We search 10 films with (11-20) faces for one with a surface energy of 0.36 J/m², within 0.09 J/m². Each candidate is calculated in turn with PET-OMAD-S in UPET. From earlier calculations, the candidates have the following mean nearest-neighbour distances.

```
candidate,crystal structure,film,mean nearest-neighbour distance (Å)
MgO(11-20),P6_3/mmc,3.5 Å,1.97
SiGe4C3(11-20),P3m1,6.7 Å,1.93
ZnHgTeSe(11-20),R3m,4.4 Å,2.49
GaInAsP(11-20),P3m1,8.3 Å,2.41
MoP(11-20),WC type,6.4 Å,2.40
ZrTaN2(11-20),P-6m2,9.2 Å,2.13
MgS(11-20),wurtzite,6.0 Å,2.39
BeCdTeSe(11-20),P3m1,12.5 Å,2.35
ZnSiBiAs(11-20),R3m,4.2 Å,2.40
PdPtSbI(11-20),P3m1,4.2 Å,2.63
```

Earlier results for films with (11-20) faces show that those with a larger mean nearest-neighbour distance mostly have a lower surface energy. This guides the choice of candidates.

1. For ZrTaN2(11-20), the first candidate, the surface energy is 2.58 J/m².
2. This is too high, so we go to a crystal with a larger mean nearest-neighbour distance: PdPtSbI(11-20), whose mean nearest-neighbour distance is 2.63 Å. It gives 0.37 J/m².

This is the crystal we were after, which ends the search after two runs.